We seek a crystal among 14 films that contain oxygen with a band gap of 3.109 eV, within 0.100 eV. The band gap is computed for one candidate at a time. The calculations use PBE in the unnamed plane-wave code. Earlier calculations give the mean nearest-neighbour distance of each candidate. The table lists these values.

| candidate | crystal structure | film | mean nearest-neighbour distance (Å) |
|---|---|---|---|
| Na3BiO4(100) | I-42m | 13.1 Å | 2.1156 |
| TiSiO4(100) | Cmmm | 6.3 Å | 1.7615 |
| Si2SeO3(100) | – | 8 Å, Se at the surface | 1.8799 |
| ZnSiO3(100) | C2/m | 5.0 Å | 1.7747 |
| Ag2O(11-20) | CdI2 type | 12.8 Å | 2.2874 |
| HfGeO4(001) | I4_1/a | 10.6 Å | 1.8497 |
| TaWO4(100) | P-42_1m | 7.5 Å | 1.9546 |
| NbAlO4(100) | C2/m | 11.7 Å | 1.8711 |
| IrO2(110) | rutile | 16.0 Å | 1.9722 |
| Li2GeO3(100) | Cmc2_1 | 9.7 Å | 1.8091 |
| InCuO2(11-20) | R-3m | 8.4 Å | 1.9169 |
| Cs2O(11-20) | R-3m | 4.3 Å | 2.6573 |
| HfO2(010) | P2_1/c | 10.4 Å | 2.0385 |
| LaCuO2(10-10) | R-3m | 6.7 Å | 1.8930 |

The choice rests on earlier results for films that contain oxygen. There, a larger mean nearest-neighbour distance mostly comes with a smaller band gap.

The first candidate is Ag2O(11-20). Its band gap comes out as 0.000 eV.

The value falls short of the target. We pick a smaller mean nearest-neighbour distance. TiSiO4(100) has 1.7615 Å and yields 3.115 eV.

This matches the target of 3.109 eV. The crystal sought is found after two runs.